# Matching a target transverse speed of sound within crystals that contain arsenic

This search covers 12 crystals that contain arsenic. It looks for a transverse speed of sound of 2.371 km/s, within 0.060 km/s. Each run is a PBE calculation in the unnamed code for a single candidate. The mean atomic mass is available for all candidates. The table shows it.

| candidate | mean atomic mass (u) |
|---|---|
| In2AsP (R3m) | 83.9 |
| InAsO4 (Cmmm) | 42.3 |
| In2SbAs (R3m) | 106.6 |
| Ta4As3P (C2) | 122.4 |
| Al4SbAs2P (Amm2) | 51.3 |
| Ga2AsP (Cm) | 61.3 |
| Sn4AsP3 (Pm-3m) | 80.3 |
| NaLiSn4As4 (P2/m) | 80.4 |
| GaIn2Sb2As (P3m1) | 103.0 |
| Ga6As (R-3m) | 70.5 |
| Ca2Be4As3P (Cm) | 37.2 |
| Al3In3Bi3As2P (Cm) | 102.8 |

Guide for the search: earlier results for crystals that contain arsenic. In these, the transverse speed of sound is mostly lower where the mean atomic mass is higher.

InAsO4 is calculated first. It gives 3.436 km/s. Since the value is too high, In2AsP follows. Its mean atomic mass of 83.9 u is higher. The calculation gives 2.342 km/s. This is the crystal looked for. The search concludes.